PET-MAD-S 1.6 calculations in UPET 0.3.1 are used to identify, among 14 crystals that contain molybdenum, a crystal whose mean nearest-neighbour distance equals 2.1940 Å within 0.0300 Å. One candidate is calculated at a time.

The table below lists the previously known mean atomic mass of each candidate.

| candidate | mean atomic mass (u) |
|---|---|
| W2MoSi5Ge (C2) | 75.2 |
| W2MoSi3Ge3 (C2) | 85.1 |
| VMoN2 (Imm2) | 43.7 |
| Li2MoGeO6 (R-3) | 27.8 |
| WMoC (R3m) | 97.3 |
| NbMoAs4 (Cm) | 81.4 |
| WMoSi2Ge2 (Amm2) | 80.2 |
| Zr3NbMo2N6 (Cm) | 53.5 |
| Co2MoB4 (Immm) | 36.7 |
| Hf3MoN4 (Cmmm) | 85.9 |
| Al6MoO12 (R-3) | 23.7 |
| PdMoS4 (Imma) | 55.1 |
| Zr2MoCN2 (P3m1) | 53.1 |
| W2MoGe6 (C222) | 99.9 |

In previous results for crystals that contain molybdenum, the mean atomic mass and the mean nearest-neighbour distance tend to rise together, so a higher mean atomic mass is taken to indicate a larger mean nearest-neighbour distance when candidates are selected.

A value of 2.5814 Å is obtained for NbMoAs4, the first candidate. Since this result is too high, a crystal with a lower mean atomic mass is selected next: Zr2MoCN2, with 53.1 u, which gives 2.2116 Å. The target of 2.1940 Å is thus met by this crystal, and no further candidates were examined.